For BaSi2 (P-3m1), the aim is to find the thickness of a film with (11-20) faces at which the work function becomes 3.17 eV, within 0.01 eV. This was done with PBEsol, using GPAW. I should say that runs are possible at 4, 6.1, 8.1 and 10.1 Å and at nothing in between.

The first run, at 6.1 Å, gave 3.25 eV. This is above the target, but a single run doesn't show which way to move. A second run at 4 Å gave 3.35 eV. That went the wrong way. The next setting was 8.1 Å, on the other side, and it gave 3.18 eV. This result is close enough to 3.17 eV, so no further runs are needed. The search took three runs in total.